## Which of the crystals that contain tantalum has the wanted transverse speed of sound

Goal: among 11 crystals that contain tantalum, find one whose transverse speed of sound is 3.325 km/s within 0.080 km/s. Method: PET-MAD-S 1.6 calculations in UPET, one candidate after another. The following table gives the volume per atom of the candidates, taken from earlier calculations.

| candidate | volume per atom (Å³) |
|---|---|
| TiTa2Nb3N6 (P3m1) | 10.68 |
| TaNbAsP (Pm) | 16.65 |
| ZrTa5C6 (C2/m) | 11.40 |
| Zr2TaNbN4 (P-6m2) | 11.26 |
| TaNb3Sb2As2 (Cm) | 19.38 |
| Ta2NbN3 (P-62c) | 11.49 |
| HfTa2Si6 (C222) | 14.79 |
| TaC (NiAs type) | 11.74 |
| TaNb7 (I4/mmm) | 18.23 |
| TaNbGe2 (P4/mmm) | 17.81 |
| TaAs (I4_1md) | 17.33 |

Earlier results for crystals that contain tantalum show that those with a larger volume per atom mostly have a lower transverse speed of sound. This rule guides the choice of the next candidate.

Starting with Zr2TaNbN4, we obtain 4.353 km/s. Too high. Following the rule of thumb, we pick HfTa2Si6, with a larger volume per atom of 14.79 Å³. The result is 3.761 km/s. Linear estimate: a volume per atom of about 17.39 Å³. Nearest candidate left: TaAs, with 17.33 Å³. Result: 2.741 km/s. From the last two results, a straight line points to a volume per atom near 15.88 Å³. TaNbAsP is nearest among those left, with 16.65 Å³, and gives 3.248 km/s. The value is within the tolerance. This crystal is therefore the one sought, and the search ends after four runs.